This search looks for the biaxial strain in the (11-20) plane at which the volume per atom of CrN (WC type) equals 7.92 Å³, with a tolerance of 0.03 Å³. The calculations are done with PBE in GPAW. Calculations are available only at -2.4, -1.2, 0, +1.2 and +2.4 %.

The search begins at 0 %, which gives 8.08 Å³. It is established that stretching a crystal usually gives it more volume. With the value so far too high, the search continues at −2.4 %. The result is 7.80 Å³.

A straight line through the last two runs reaches the target at about −1.4 %. The nearest available setting is −1.2 %, which gives 7.93 Å³. With the target at 7.92 Å³, the result falls within the tolerance. The search therefore stops.